Candidates come from a set of 9 crystals that contain gallium, and PBE calculations in VASP 6.6.1 give the maximum zone-centre phonon frequency without LO shift of each in turn until one reaches 353.8 cm⁻¹, within 10.0 cm⁻¹. Earlier calculations give the bulk modulus of each candidate, as listed below.

| candidate | structure | bulk modulus (GPa) |
|---|---|---|
| AlGaBiAs | Pmm2 | 47.8 |
| Ti2GaCuO6 | R3 | 168.2 |
| Ga2InP3 | P3m1 | 69.0 |
| AlGaCu2O4 | P-3m1 | 158.3 |
| Al2GaSb3 | P3m1 | 48.0 |
| Al3Ga2SbAs4 | R3m | 59.5 |
| ScGa3 | Cu3Au type | 73.1 |
| Ga2InSbP2 | P3m1 | 56.7 |
| Al2Ga3AsP4 | Imm2 | 75.8 |

The choice follows a trend in earlier results for crystals that contain gallium: where the bulk modulus is higher, the maximum zone-centre phonon frequency without LO shift is mostly higher as well.

First, we calculate AlGaBiAs and obtain 307.8 cm⁻¹. To bring the result up toward the target, we choose a higher bulk modulus: Al3Ga2SbAs4 with 59.5 GPa, giving 357.9 cm⁻¹. This crystal matches the target of 353.8 cm⁻¹, so no further candidate is needed.